The aim here is to find the thickness of a film with (11-20) faces that gives MgCdSeS (P3m1) a mean nearest-neighbour distance of 2.4966 Å, within 0.0010 Å. All runs use MACE-MPA-0, in MACE 0.3.16. The calculations cover only the settings 6.2, 8.3, 10.4 and 12.5 Å.

The first run, at 12.5 Å, gives 2.5153 Å. Too high a result at the end of the range leaves only one direction open. The first run gave such a result. The next run therefore uses 10.4 Å. It yields 2.5103 Å.

The value moved toward the target but did not reach it. So the next run is at 6.2 Å, further along. It gives 2.4886 Å. The results at 6.2 Å and 10.4 Å enclose the target. The next run is at 8.3 Å, which lies between them. It gives 2.4959 Å. With this, the target is reached. Four runs were needed in total.